This search looks for the strain along [110] under uniaxial stress that brings the volume per atom of Fe7Ni (Im-3m) to 11.756 Å³. A deviation of up to 0.010 Å³ is accepted. All runs use MACE-MPA-0 in MACE. Calculations could be carried out at -3, -1.5, 0, +1.5 and +3 % and at no other settings.

The first run, at 0 %, gives 11.820 Å³.
The result so far is too high. It is known that stretching a crystal usually gives it more volume. The next run therefore uses -3 %. It gives 11.698 Å³.
A straight line through the last two runs reaches the target at about -1.6 %. The nearest available setting is -1.5 %. It gives 11.754 Å³.
The tolerance is met, and the search stops after three runs.